The question was which of 12 crystals that contain tin has an effective hole mass of 0.64 mₑ, within 0.03 mₑ. I calculated the effective hole mass one candidate at a time with r2SCAN+D3(BJ) in GPAW 26.7.0.

Here is the band gap for each candidate, taken from earlier calculations:

```
candidate    structure  band gap (eV)
ZrSn2Se3S3          Cm            0.7
CuSnH12N2O6        P-1            1.7
ZnCdSn2O4         Imm2            1.0
ZrSnSe2S2         P3m1            0.9
HfSn2S6           C2/m            1.0
HfSn2S6          P-3m1            1.5
Ge2SnPb3P6        P31m            0.6
GeSn2Pb3P6        P31m            0.8
SnSeS           P6_3mc            1.1
SnO             Pmn2_1            1.7
Sn3Se5S           P31m            1.1
Sn3Se2S4          C2/m            1.2
```

Earlier results for crystals that contain tin show that those with a larger band gap mostly have a larger effective hole mass as well, so I used that to guide the choice. GeSn2Pb3P6 came first and gave 0.44 mₑ. Too low, so I picked ZrSnSe2S2, whose band gap of 0.9 eV is larger. Its result was 0.35 mₑ. The result for ZrSnSe2S2 moved away from the target, against the rule of thumb, so the band gap is clearly not all that counts. To bring the value up, I chose SnSeS, with a larger band gap of 1.1 eV, and it gave 0.76 mₑ. The value was above the target. Going to a smaller band gap meant ZnCdSn2O4, at 1.0 eV, which gave 0.62 mₑ. Since this is within the tolerance, this crystal is the answer, found after four runs.